For AlBPN (P3m1), we search for the thickness of a film with (11-20) faces at which the mean nearest-neighbour distance equals 1.7008 Å within 0.0020 Å. All runs use PBE in CP2K. The set of possible settings consists of 6.3, 7.9, 9.5 and 11.1 Å and nothing in between.

A first run at 9.5 Å returns 1.7257 Å. Since the value is too high and the direction unknown, we add a run at 6.3 Å. It returns 1.7021 Å. With this run the target 1.7008 Å is met within the tolerance. The search is complete after two runs.